At what biaxial strain in the (001) plane does Ge3SnTe4 (Cm) reach a volume per atom of 27.197 Å³, to within 0.020 Å³? Calculations with PBEsol in GPAW can settle this. For this one, runs can be done at -1.2, 0, +1.2 and +2.4 % and nowhere in between.

The run at 0 % is the starting point, and it yields 27.236 Å³.
At this point the result is too high. The physics helps here: stretching a crystal usually gives it more volume. So −1.2 % is the sensible next step, and it returns 27.138 Å³.
No setting hits the target. The neighbouring settings −1.2 % and 0 % give results on either side of 27.197 Å³, but neither is within the tolerance. The closer one is 0 %, with 27.236 Å³. A straight line between the two results reaches 27.197 Å³ at about −0.5 %.